At which pressure does the lattice parameter a of Ni2Si (P6_3/mmc) reach 3.824 Å, within 0.003 Å? Calculations with PET-OMat-S in UPET answer this. We can compute results at 0, 5, 10 and 15 GPa, and at no other setting.

First, a run at 0 GPa. It gives 3.895 Å.

The current result is too high. Because pressure usually shortens the lattice parameters, the search turned to 5 GPa, which gave 3.870 Å.

By a linear estimate from the last two runs, the target lies near 14.2 GPa. The closest setting is 15 GPa. Its result is 3.825 Å.

The result lies within the tolerance. No further runs are needed.